Volume per atom of ReB2 (P6_3/mmc) as a function of strain along [1-100] under uniaxial stress

At what strain along [1-100] under uniaxial stress does the volume per atom of ReB2 (P6_3/mmc) come to 9.237 Å³, within 0.010 Å³? Calculations with PET-OMat-S in UPET 0.3.1 answer this. The computed data cover only the settings -2, -1, 0, +1 and +2 %.

Initially, at +2 %, the value is 9.307 Å³. The value so far is too high. Since stretching a crystal usually gives it more volume, the next run uses 0 %, which gives 9.168 Å³.

A linear estimate places the target at about +1.0 %. The run at the nearest setting, +1 %, yields 9.236 Å³. This meets the target within the tolerance and concludes the search.